Among 9 crystals of space group P4mm, I looked for one with an effective electron mass of 0.312 mₑ, give or take 0.010 mₑ. Each candidate was calculated separately with PBE in VASP.

These are the band gap values from earlier calculations, one per candidate:

\begin{tabular}{lr}
\hline
candidate & band gap (eV) \\
\hline
CsSrICl2 & 4.394 \\
Pb2BrClF2 & 3.025 \\
NaPb2BiO6 & 0.295 \\
K2Ca2AsP & 1.472 \\
BaZrSnPbO6 & 2.137 \\
Ca2ZrHfO6 & 3.547 \\
Mg2TiSnO6 & 2.476 \\
RbNaHI & 3.282 \\
Sr2ZrHfO6 & 3.443 \\
\hline
\end{tabular}

For crystals of space group P4mm, earlier results suggest that those with a larger band gap mostly have a larger effective electron mass too. That helps narrow down which candidate to try.

First up: Pb2BrClF2, with an effective electron mass of 0.452 mₑ.

Since the result is above the target, I picked a crystal with a smaller band gap, K2Ca2AsP with 1.472 eV, and got 0.255 mₑ.

From the last two results, a linear estimate gives a band gap of about 1.921 eV. Of the remaining crystals, BaZrSnPbO6 is nearest with 2.137 eV. Its result is 0.436 mₑ.

After three runs, I have to report that the search came up empty. The results and the search rule both point to a band gap somewhere between 1.472 eV and 2.137 eV, and there's no untried candidate in that interval. K2Ca2AsP's value of 0.255 mₑ was the nearest we got.